## Exercise: the lattice parameter a of SrSnO3 (cubic perovskite) as a function of the pressure

Using VASP 6.6.1 and PBEsol, we search for the pressure at which SrSnO3 (cubic perovskite) reaches a lattice parameter a of 4.008 Å within 0.007 Å. Calculations are available only at the following settings: 0, 2.5, 5 and 10 GPa.

The first run, at 0 GPa, gives 4.064 Å. The value so far is too high. Because pressure usually shortens the lattice parameters, the next setting should lie on the side this indicates, so we try 2.5 GPa. It gives 4.043 Å. Next, a straight line through the two latest points suggests about 6.7 GPa. The nearest available choice, 5 GPa, yields 4.024 Å. The direction was right, the distance too short. Going on to 10 GPa yields 3.989 Å. No setting meets the target of 4.008 Å. Its value falls between the results for 5 GPa and 10 GPa, which are neighbours, but both miss it. Of the two, 5 GPa comes closest at 4.024 Å, and linear interpolation places the target at about 7.3 GPa.

Each run described so far appears in the following table, in order of execution.

```
pressure (GPa)  a (Å)
0               4.064
2.5             4.043
5               4.024
10              3.989
```